### Finding the share of S replaced by O that gives KS (P-62m) a chosen lattice parameter c

For KS (P-62m), we look for the share of S replaced by O that gives a lattice parameter c of 5.25 Å (within 0.04 Å). Calculations with PBE in GPAW 26.7.0 will tell us. The answer must come from the settings we can actually run. Those are 0, 33.3, 66.7, 83.3 and 100 %, and only those.

We start at 0 %. The result is 5.92 Å. We started at the extreme setting. The value was too high. So we can only move in one direction, and 66.7 % comes next. It gives 5.35 Å. Draw a straight line through the last two runs. It reaches the target at about 78 %. The nearest available setting is 83.3 %. It gives 5.24 Å. This is within the tolerance, and the search ends. In total we made three runs.